## Tuning the volume per atom of Co2PtMo (I4/mmm) by pressure

At which pressure does Co2PtMo (I4/mmm) reach a volume per atom of 12.155 Å³, within 0.020 Å³? We answer this with PBEsol calculations in VASP. Any run has to use one of 0, 2.5, 5, 7.5 and 10 GPa.

Starting at 2.5 GPa, the calculation yields 12.478 Å³. The value so far is too high. Since pressure lowers the volume per atom, the next run uses 7.5 GPa, which gives 12.261 Å³. Drawing a straight line through the last two points puts the target near 9.9 GPa. We run the closest available setting, 10 GPa, and get 12.161 Å³. This lies within the tolerance of the target, so the search ends after three runs.

Each of the runs just described is listed below, in the order in which it was made.

```
pressure (GPa)  volume per atom (Å³)
2.5                           12.478
7.5                           12.261
10                            12.161
```